At which strain along [001] under uniaxial stress would the transverse strain of SrTi2PbO6 (Fm-3m) come to -0.48 %, within 0.05 %? This was determined by PBEsol calculations in GPAW 26.7.0. The workflow allowed runs at -2, -1, +1 and +2 % and at no other settings.

The first run, at +1 %, gave -0.25 %. At this point the result was too high. It is known that a crystal that is stretched in one direction usually shrinks across it. The search therefore moved to +2 %, which gave -0.50 %.

The tolerance was met at this point, and the search ended. Interpolated between the runs, the setting for exactly -0.48 % was about +1.92 %.